Which of 11 crystals that contain selenium has a Fermi velocity of 2.4 ×10⁵ m/s, within 0.2 ×10⁵ m/s? We calculate the Fermi velocity for one candidate at a time, with r2SCAN in the unnamed plane-wave code. A separate method, PBEsol, was used earlier to relax the crystal structures.

The mean atomic mass of every candidate is already known. The table lists it.

| candidate | mean atomic mass (u) |
|---|---|
| PtTeSe (P3m1) | 134 |
| YbTlSeS (R3m) | 122 |
| FeCuSe2 (R-3m) | 69 |
| Nb2SeC (Imm2) | 69 |
| SnTeSe (P3m1) | 108 |
| PdSe (NiAs type) | 93 |
| LiVSe2 (R-3m) | 54 |
| NaTiSe2 (R-3m) | 57 |
| RbSe2 (I4/mmm) | 81 |
| CrNiSe2 (P-3m1) | 67 |
| LaSe (rock salt) | 109 |

For crystals that contain selenium, earlier results point one way. When the mean atomic mass is higher, the Fermi velocity is mostly higher too. That helps decide which candidate to try.

We start with Nb2SeC. The result is 3.9 ×10⁵ m/s.

That is too high. So the next crystal should have a lower mean atomic mass. We pick NaTiSe2, with 57 u. It gives 2.4 ×10⁵ m/s.

This is the crystal the search was looking for.